Searching among films with (100) faces for a crystal with a given ionisation energy

The task is to pick from 14 films with (100) faces one whose ionisation energy is 5.685 eV, to within 0.070 eV. I run HSE06@PBE calculations in GPAW 26.7.0 for one candidate after another. The structures used here had already been relaxed with PBEsol.

The table below shows the band gap for every candidate, taken from earlier calculations.

```
candidate	crystal structure	film	band gap (eV)
Al5As3P2(100)	Imm2	7.9 Å	1.947
Ga5Sb4As(100)	I-4	19.0 Å	1.121
Cd2HgSe2S(100)	Imm2	8.5 Å	1.888
Al2Ga2P3Cl3(100)	C2	20.5 Å	1.949
Ga3As2P(100)	Pmn2_1	5.9 Å	0.860
GaInTe5(100)	I-4	7.9 Å	1.881
Al2InAs2P(100)	I-4m2	8.1 Å	1.658
Bi2Se3(100)	Pnma	17.5 Å	1.493
BaHCl(100)	P4/nmm	8.7 Å	4.627
RbAuO2(100)	Cmcm	4.7 Å	3.423
TaAlO4(100)	C2/m	17.4 Å	5.713
AlGa2SbAs2(100)	Pmn2_1	6.2 Å	0.671
Sr2ZrHfO6(100)	I4/m	5.7 Å	5.094
Si2Ge3Sn(100)	I-4m2	8.1 Å, H-capped	1.490
```

Earlier results for films with (100) faces show that those with a larger band gap mostly have a higher ionisation energy. I use this to choose the next candidate.

1. My first choice is Ga5Sb4As(100), which gives 5.019 eV.
2. The result is below the target. Next I try Al2Ga2P3Cl3(100), whose band gap is larger (1.949 eV), and obtain 6.035 eV.
3. A linear estimate from the last two results gives a band gap of about 1.664 eV. The closest remaining candidate is Al2InAs2P(100) (1.658 eV), which yields 5.564 eV.
4. The value is too low, so the next candidate is GaInTe5(100), with a larger band gap of 1.881 eV. It yields 5.712 eV.

This crystal is the answer, and I need no further candidates.